### A crystal with a set band gap, sought among crystals that contain zinc

We look among 11 crystals that contain zinc for one with a band gap of 0.637 eV, within 0.100 eV. The candidates are calculated one after the other with PBE+D3, using VASP.

As a guide, the table below shows the mean atomic mass of each candidate, known beforehand.

```
candidate	structure	mean atomic mass (u)
Mg3ZnO4	Cmmm	25.3
ZnAu	CsCl type	131.2
ZnCu	P4mm	64.5
Zn3CdTe2S2	P-4m2	78.5
ZnCd3Se4	P-43m	89.8
Cu2ZnSnS4	I-4	54.9
Mg3ZnS4	Cmmm	33.3
Mg4ZnO5	Immm	24.3
Sr2ZnP2	Ibam	60.5
ZnGeN2	R-3m	41.5
Zn3CdTe4	Amm2	102.4
```

Among crystals that contain zinc, a higher mean atomic mass has mostly gone together with a smaller band gap in earlier results, and this is used to choose among the candidates.

1. We start with Zn3CdTe2S2. Its band gap is 0.898 eV.
2. As the result lies above the target, the next choice is ZnCd3Se4, with a higher mean atomic mass of 89.8 u. It gives 0.699 eV.

That matches the target, 0.637 eV, and the search ends here.